The aim is to find the biaxial strain in the (11-20) plane that brings the volume per atom of AlGaIn2Sb4 (P3m1) to 32.34 Å³, to within 0.07 Å³. Calculations use SevenNet-0 in SevenNet. We can run at -3.6, -2.4, -1.2 and 0 % only.

The first run, at 0 %, gives 33.27 Å³. So far the result is too high. Given that stretching a crystal usually gives it more volume, -2.4 % is the natural next step, and it gives 32.53 Å³. That moved toward the target without reaching it. Further on, -3.6 % gives 32.18 Å³. Neither -3.6 % nor -2.4 %, which are neighbours among the available settings, gives a result within the tolerance, although 32.34 Å³ lies between the two. Of these, -3.6 % is closer, with 32.18 Å³. A linear estimate places the target near -3.1 %.

For reference, all runs appear in the following table in order of execution.

```
strain (%)  volume per atom (Å³)
0                          33.27
-2.4                       32.53
-3.6                       32.18
```